**Crystals that contain nitrogen screened by refractive index**

The task: among 9 crystals that contain nitrogen, find one whose refractive index is 3.061, within 0.020. We run PBEsol in VASP for one crystal at a time. Before these calculations, the structures had been relaxed with PBE. Here is the minimum direct gap of each candidate, as found in earlier calculations.

\begin{tabular}{lrr}
\hline
candidate & structure & minimum direct gap (eV) \\
\hline
GaN & zinc blende & 1.504 \\
ScInN2 & R-3m & 2.271 \\
ScAlB2N4 & P-42m & 2.633 \\
GaN & rock salt & 2.391 \\
ScAlGa2N4 & P-42m & 2.693 \\
GaN & wurtzite & 1.673 \\
GaN & NiAs type & 1.351 \\
BN & wurtzite & 8.139 \\
ScAlIn2N4 & P-42m & 1.471 \\
\hline
\end{tabular}

Earlier results for crystals that contain nitrogen link the two properties the opposite way: a larger minimum direct gap mostly comes with a lower refractive index. This holds for crystals that contain nitrogen, and we use it to guide the choice.

The first candidate is ScAlGa2N4. Its refractive index comes out as 2.467.

We are below the target. So we look for a smaller minimum direct gap. GaN (NiAs type), at 1.351 eV, gives 3.069.

So the search ends here, after two runs. This is the crystal we wanted.